Searching crystals that contain manganese for a wanted volume per atom

I am looking for a crystal among 10 crystals that contain manganese whose volume per atom is 12.4 Å³, within 0.6 Å³. Each candidate is calculated in turn with PBE in VASP 6.6.1.

For all candidates the mean atomic mass is known in advance:

\begin{tabular}{lrr}
\hline
candidate & structure & mean atomic mass (u) \\
\hline
SrMn2 & fluorite & 65.83 \\
MnO & Pmmm & 35.47 \\
MnGa3 & Fm-3m & 66.03 \\
MnSi & CsCl type & 41.51 \\
CaMn3 & Cu3Au type & 51.22 \\
MnC6 & P6/mmm & 18.14 \\
MnSi4C & P4/mmm & 29.88 \\
MnBr2 & fluorite & 71.58 \\
Mn2Cl3 & P-3m1 & 43.25 \\
NbMn & zinc blende & 73.92 \\
\hline
\end{tabular}

For crystals that contain manganese, those whose mean atomic mass is higher have mostly had a volume per atom that is larger as well, according to earlier results. That guides which candidate comes next.

The calculation for SrMn2, the first candidate, gives 31.4 Å³. Too high, so I pick MnC6, whose mean atomic mass is lower at 18.14 u. Its result is 8.5 Å³. The last two results, on a straight line, call for a mean atomic mass near 26.26 u. MnSi4C comes closest with 29.88 u and gives 12.3 Å³. That matches the target of 12.4 Å³, and the search stops after three runs.